# Target mean nearest-neighbour distance for AlGaO3 (Cm): search over share of Al replaced by Sc

Calculations with r2SCAN+rVV10 in the unnamed code are used to determine the share of Al replaced by Sc at which the mean nearest-neighbour distance of AlGaO3 (Cm) equals 1.8182 Å, within 0.0040 Å. Calculations are available only at the following settings: 0, 25, 50, 75 and 100 %.

The first run, at 75 %, gives 1.8697 Å.

Being too high, and with the direction not yet known from one run, the result calls for a second run at 100 %. This gives 1.9143 Å.

A straight line through the last two runs reaches the target at about 46 %. The nearest available setting is 50 %, which gives 1.8482 Å.

From a straight line through the two latest runs, the target lies at about 27 %. The nearest setting available is 25 %. It gives 1.8284 Å.

Moving further in the same direction, the next run at 0 % gives 1.8180 Å, since the last step was not sufficient.

This lies within the tolerance of the target value, and the search ends here.

Between the runs, the interpolated setting for exactly 1.8182 Å is about 0.5 %.